This entry records a search among 8 crystals of space group Pm for one with a minimum direct gap of 1.603 eV, to within 0.030 eV. Candidates are calculated one after another using GLLB-SC in GPAW. The structures used here are those obtained from a relaxation with r2SCAN+rVV10.

The mean atomic mass of each candidate, known beforehand, is given in the table below.

| candidate | mean atomic mass (u) |
|---|---|
| Ge2Sn2Te3Se | 106 |
| Ge5Sn3Se4S4 | 73 |
| Ge3SnTeSe3 | 88 |
| Sn4Se3S | 93 |
| Ge4Te3S | 88 |
| GeSnSeS | 76 |
| Ge3PbSe4 | 93 |
| Ge4Se3S | 70 |

The choice is guided by a trend seen in earlier results for crystals of space group Pm: where the mean atomic mass is higher, the minimum direct gap is mostly smaller. Starting with GeSnSeS, the result was 1.464 eV. As the value is too low, the search moved to a lower mean atomic mass, choosing Ge5Sn3Se4S4 (73 u). The calculation gave 1.612 eV. The target is reached with Ge5Sn3Se4S4, at 1.612 eV, after two runs.